The question was at which pressure the lattice parameter c of Al4SbAsP2 (Pmm2) came to 5.5041 Å, within 0.0090 Å. This was answered by PBEsol calculations in VASP 6.6.1. The runs were limited to 0, 2, 4 and 8 GPa. No other settings were possible.

First run at 0 GPa: 5.6821 Å. Since the value was too high and pressure usually shortens the lattice parameters, the setting was moved to 4 GPa. That run gave 5.5849 Å. A straight line through the last two runs reached the target at about 7.3 GPa. The nearest available setting was 8 GPa, which gave 5.5030 Å. That met the target within the tolerance. The search was closed after three runs.